## What pressure brings the Fermi velocity of Ir (fcc) to a target value

Which pressure brings the Fermi velocity of Ir (fcc) to 8.088 ×10⁵ m/s, give or take 0.010 ×10⁵ m/s? The calculations below, done with PBEsol in the unnamed plane-wave code, settle it. As for the grid, it covers 0, 2.5, 5 and 7.5 GPa and nothing in between, since no other settings could be run.

I began at 0 GPa and got 8.023 ×10⁵ m/s. With the first run at the end of the range already too low, the search could only move one way. Running 2.5 GPa gave 8.095 ×10⁵ m/s. Close enough: the result is within tolerance, and two runs were needed in total.